Which of these 14 crystals that contain iridium reaches a formation energy of −1.35 eV/atom, within 0.09 eV/atom? We find out by running PBE+U in VASP 6.6.1 on one candidate after another.

The table lists the volume per atom of each candidate, as known from earlier calculations.

```
candidate             volume per atom (Å³)
Gd3Ga8IrRu2 (Immm)                   18.68
SrCo3Ir4O12 (Im-3)                   11.00
EuIr2As2 (P3_221)                    21.02
CaMn3Ir4O12 (Im-3)                   11.16
Mg3FeIrO6 (R-3c)                     10.72
La5Gd3Ir2Pb2 (F-43m)                 30.41
Li3NiIrO5 (P-1)                       9.34
Ba3VIr2O9 (P6_3/mmc)                 13.59
Sr4CrIrO8 (Cmmm)                     14.00
GdIr9Ge2 (I4_1/amd)                  16.16
CoIrPb3O6 (R-3c)                     14.93
EuIn9Ir2 (P6/mmm)                    25.11
EuIr2C2 (Fddd)                       14.74
GdIr3B4 (P6_3/m)                     11.60
```

The choice is guided by earlier results for crystals that contain iridium, in which those with a larger volume per atom mostly have a higher formation energy.

We begin with La5Gd3Ir2Pb2, which gives −0.52 eV/atom. The value is too high. Going to a smaller volume per atom, the next candidate is EuIn9Ir2 at 25.11 Å³, giving −0.22 eV/atom. This goes against the rule of thumb: EuIn9Ir2 takes us further from the target. The volume per atom is only part of the story, so we keep looking. Since the result is above the target, we pick GdIr9Ge2, with a smaller volume per atom of 16.16 Å³. Result: −0.14 eV/atom. The rule of thumb fails for GdIr9Ge2, whose result moves away from the target. The volume per atom is not everything, so the search goes on. Since the result is above the target, we pick Li3NiIrO5, with a smaller volume per atom of 9.34 Å³. Result: −1.73 eV/atom. A linear estimate from the last two results points to a volume per atom of roughly 10.97 Å³. The closest remaining candidate is SrCo3Ir4O12, at 11.00 Å³, which gives −1.38 eV/atom. Close enough to −1.35 eV/atom. This crystal is the one we were after.